For ZrTaW2S8 (Pmm2), a mean nearest-neighbour distance of 2.498 Å is wanted, within 0.006 Å. The share of S replaced by Se that gives it is found from r2SCAN+D3(BJ) calculations in VASP 6.6.1. No settings other than 0, 12.5, 62.5, 75 and 100 % can be used for the runs.

At 100 %, a first value of 2.562 Å is obtained. Too high a value was returned by the first run. That run had been made at an extreme setting. For this reason the remaining candidates all lie on one side, and 75 % is taken next. The result is 2.510 Å.

The last change helped, but not enough. So the search goes further, to 62.5 %. There, 2.494 Å is found. This lies within the tolerance of the target. The search is finished after three runs. For exactly 2.498 Å, about 65.6 % would be needed. This is found by interpolation between the runs.

The following table shows all runs described so far. Earlier runs are placed first.

```
share replaced (%)  mean nearest-neighbour distance (Å)
100                                               2.562
75                                                2.510
62.5                                              2.494
```